### Matching a target band gap among crystals of space group P2/m that contain fluorine

Among 10 crystals of space group P2/m that contain fluorine, one with a band gap of 1.38 eV, within 0.30 eV, was sought. Candidates were calculated one after another with PBEsol, using VASP. Earlier calculations had given the formation energy for each candidate, listed in the table below.

```
candidate  formation energy (eV/atom)
VCuI2F                         -0.775
RbY2AgF8                       -3.366
MnNi3F8                        -1.819
Mg3CdF8                        -3.183
La4N3F3                        -2.552
NaLi2F3                        -2.830
LiVI2F                         -1.301
LiAgF                          -1.520
La4H2N3F                       -1.585
LuYF6                          -4.147
```

For crystals of space group P2/m that contain fluorine, earlier results indicated that the band gap was mostly smaller where the formation energy was higher. This rule guided the search.

First, LiAgF was taken, giving a band gap of 0.00 eV.

Since the value fell short of the target, the next candidate was La4H2N3F, with a lower formation energy of -1.585 eV/atom. Its result was 0.94 eV.

Too low. The search moved to a lower formation energy and chose MnNi3F8, at -1.819 eV/atom, which gave 0.56 eV.

Contrary to the rule of thumb, MnNi3F8 gave a value further from the target. The formation energy alone did not decide the outcome. To raise the value, La4N3F3 was calculated next, its formation energy being -2.552 eV/atom and thus lower. The result was 1.37 eV.

The crystal therefore met the requirement, and the search stopped here.